At which pressure does the band gap of BeTe (zinc blende) come to 1.750 eV, within 0.004 eV? We answer this with PBEsol calculations in VASP. The settings we can compute are limited to 0, 0.5, 1, 1.5 and 2 GPa.

The first run, at 0 GPa, gives 1.828 eV. A first run at the outermost setting gave a value that was too high. The only way to go from there is toward the other end, so we tried 0.5 GPa next and got 1.807 eV. The linear estimate from the last two runs is about 1.86 GPa. The nearest setting we can use is 2 GPa, and it gives 1.748 eV. That is within the tolerance, so the search stops here.